The task is to find a crystal among 12 crystals of space group C2 whose mean nearest-neighbour distance is 1.71 Å. A deviation of 0.04 Å is allowed. We calculate one candidate after another with PET-OMat-S in UPET 0.3.1.

The mean atomic mass is already known for each candidate. The table lists it.

```
candidate       mean atomic mass (u)
In4NiAuSn4                    118.98
Hf2Nb4B3C2                     71.37
NbNiSi2Ge2                     58.84
ScGa2InB4N8                    28.41
Al3Cu2Ag                       52.65
Al3GaFe2                       43.73
SiGeSn2S8                      49.55
LiAg3Pt2H4                     72.47
ZrSiGe2O8                      32.71
CdHg5S6                       108.98
La2AuPt3Si2Sn2                135.36
K2Hg3Ge2S8                     72.11
```

For crystals of space group C2, earlier results link two properties. A higher mean atomic mass mostly comes with a larger mean nearest-neighbour distance. We pick candidates with this in mind. The first calculation is for Al3Cu2Ag. It gives 2.65 Å. This is too high. So we pick a crystal with a lower mean atomic mass: ScGa2InB4N8, with 28.41 u. It gives 1.72 Å. This is the crystal we were looking for. The search stops here.